**Which share of Se replaced by S brings the volume per atom of YCuSeO (P4/nmm) to a set value**

The task is to find the share of Se replaced by S at which the volume per atom of YCuSeO (P4/nmm) reaches 16.18 Å³, within 0.06 Å³. We answer it with HSE06 calculations in the unnamed plane-wave code. Here the available settings are 0, 25, 50, 75 and 100 %, and results exist for no others.

Starting at 100 %, the result is 15.25 Å³.

We started at one end of the available settings, and the value there is too low. Only the settings on the opposite side can help, so the next run uses 75 % and yields 15.57 Å³.

A straight line through the last two runs reaches the target at about 27 %. The nearest available setting is 25 %, which gives 16.18 Å³.

With this result inside the tolerance, the search is finished.